# A target volume per atom among crystals of three elements

The question here is which of 11 crystals of three elements has a volume per atom of 18.62 Å³, within 0.70 Å³. The volume per atom is calculated for one candidate at a time with rev-vdW-DF2 in VASP.

For all candidates the mean atomic mass is known in advance, as the following table shows.

<table>
<tr><th>candidate</th><th>structure</th><th>mean atomic mass (u)</th></tr>
<tr><td>AlB2N3</td><td>P-6m2</td><td>15.10</td></tr>
<tr><td>AlB5N6</td><td>P-62m</td><td>13.76</td></tr>
<tr><td>GeBi2Te4</td><td>R3m</td><td>143.00</td></tr>
<tr><td>TiMoCl4</td><td>P2/m</td><td>47.60</td></tr>
<tr><td>ZnSnS2</td><td>Imma</td><td>62.05</td></tr>
<tr><td>Si3PbC6</td><td>R3m</td><td>36.35</td></tr>
<tr><td>Ca2MgS3</td><td>Immm</td><td>33.44</td></tr>
<tr><td>HfTeS</td><td>P2_1/m</td><td>112.72</td></tr>
<tr><td>Mo4Se7S</td><td>P3m1</td><td>80.72</td></tr>
<tr><td>TaFeSe4</td><td>P-6m2</td><td>92.11</td></tr>
<tr><td>MgCu2F12</td><td>P-4m2</td><td>25.29</td></tr>
</table>

For crystals of three elements, a higher mean atomic mass has mostly been found together with a larger volume per atom in earlier results. The search uses this to decide which candidate to calculate next.

1. For AlB5N6, the first crystal calculated, the volume per atom is 9.52 Å³.
2. With the last result too low, ZnSnS2 is chosen next for its higher mean atomic mass of 62.05 u. Its calculation gives 24.16 Å³.
3. The linear estimate from the last two results is a mean atomic mass of about 43.78 u. Among those left, TiMoCl4 lies closest (47.60 u) and gives 18.86 Å³.

The result matches the target of 18.62 Å³ within the tolerance, so the search stops with this crystal.